We want to find the biaxial strain in the (0001) plane at which Al2SbAs (R3m) has a mean nearest-neighbour distance of 2.518 Å, give or take 0.001 Å. To get there, we run PBE+D3(BJ) in Quantum ESPRESSO 7.5. The runs are limited to -1.5, -0.75, 0, +0.75 and +1.5 %, with nothing in between.

First try: 0 %, which gives 2.511 Å. We know that stretching a crystal usually moves its atoms apart. With the current value too low, the sensible next step is +1.5 %, and that gives 2.525 Å. The linear estimate from the last two runs puts the target at about +0.75 %. At +0.75 %, the nearest option, we get 2.518 Å. That's within the tolerance of the target, so we can stop here.

Here are all the runs from above, in the order we did them.

```
strain (%)  mean nearest-neighbour distance (Å)
0                                         2.511
1.5                                       2.525
0.75                                      2.518
```